# Screening crystals that contain phosphorus for a desired volume per atom

This search covers 11 crystals that contain phosphorus. The target is a volume per atom of 21.9 Å³, within 0.4 Å³, calculated with PBEsol+D3(BJ) in GPAW for one candidate at a time. The following table lists the mean atomic mass of each candidate, which is already known.

```
candidate            mean atomic mass (u)
Al4Ga2As5P (P3m1)                    54.4
AlGa2B3P3N3 (P-62m)                  27.8
AlInSbP (Pmm2)                       73.6
Al2Ga2AsP3 (Amm2)                    45.2
AlGaIn2As2P2 (Cmm2)                  67.3
Al2GaP2N (P3m1)                      33.3
AlGa2P3 (Cm)                         43.2
Al2GaP3 (I-4m2)                      36.1
BP (zinc blende)                     20.9
ZnSnP2 (I-42d)                       61.5
Al2In2SbAsP2 (Pm)                    67.8
```

Among crystals that contain phosphorus, a higher mean atomic mass has in earlier results mostly gone with a larger volume per atom. The search makes use of this.

First, AlGa2B3P3N3 is calculated, giving 14.0 Å³. The result falls short of the target, so the search turns to a higher mean atomic mass. With ZnSnP2, whose mean atomic mass is 61.5 u, the value is 21.7 Å³. The crystal therefore meets the requirement, and the search stops after two runs.